The aim is to find the biaxial strain in its plane at which HfPtS4 (single layer) has an ionisation energy of 5.977 eV within 0.009 eV, using PBE calculations in GPAW. Lattice parameters and atomic positions were fixed at the values from a PBEsol relaxation. Runs are available only at 0, +0.5, +1 and +1.5 %.

A first calculation at +1 % yields 6.051 eV. Since the result lies above the target and the direction of change is not yet known, a second run follows at 0 %: 5.958 eV. With the target bracketed by 0 % and +1 %, the setting +0.5 % between them comes next. It yields 6.005 eV. Between the adjacent settings 0 % and +0.5 % the result crosses 5.977 eV, yet neither run is within the tolerance. Of the two, 0 % is closer, giving 5.958 eV. A linear estimate puts the crossing at about +0.20 %.